# Strain along [001] under uniaxial stress as a route to a target density in Ta3NbC4 (Pmmm)

This search looks for the strain along [001] under uniaxial stress at which the density of Ta3NbC4 (Pmmm) equals 12.70 g/cm³, to within 0.01 g/cm³. All runs are done with PET-MAD-S 1.6 in UPET. The available settings are -0.75, 0, +0.75 and +1.5 %, and no others can be run.

The first setting is +1.5 %, and it gives 12.67 g/cm³. So far the result is too low. It is known that stretching a crystal usually lowers its density. This points to 0 % as the next setting, which gives 12.74 g/cm³. Drawing a straight line through the last two results puts the target near +0.86 %. The next run is at +0.75 %, the nearest setting available, and gives 12.70 g/cm³. That meets the target within the tolerance, so the search finishes with three runs.